Screening of crystals of three elements for a target formation energy

The question was which of 10 crystals of three elements would reach a formation energy of -2.246 eV/atom, to within 0.100 eV/atom. To answer it, the formation energy was calculated for one candidate after another with PBE+U, using VASP 6.6.1. Earlier calculations had given the volume per atom for each candidate, as shown in the following table.

```
candidate  structure  volume per atom (Å³)
YMn7O12         Im-3                  10.7
Na2MnF6        P-3m1                  13.7
MnAs2F12       I-42d                  15.3
EuCd2Ni4      I4/mcm                  17.5
EuGa4Co         Cmcm                  18.5
Mg2Mn3O8      Pmn2_1                  10.6
GdAu4Si2    P4_2/mmc                  18.7
Fe6WO12           P1                  10.7
Gd2Dy2B5        Pbam                  18.7
Mn2CdO4         Fddd                  12.5
```

The choice was guided by earlier results for crystals of three elements, in which a larger volume per atom was mostly found together with a higher formation energy.

The search began with Mn2CdO4. Its formation energy came out as -1.870 eV/atom.

The value was too high. The next candidate therefore had a smaller volume per atom: Fe6WO12, with 10.7 Å³, which gave -1.764 eV/atom.

With Fe6WO12, the value moved away from the target instead of toward it. This showed that the volume per atom alone did not decide the result, and the search was continued. Since the result was above the target, I moved to a smaller volume per atom and took Mg2Mn3O8 (10.6 Å³). This gave -2.260 eV/atom.

This identified the crystal that had been sought, so no more candidates were checked.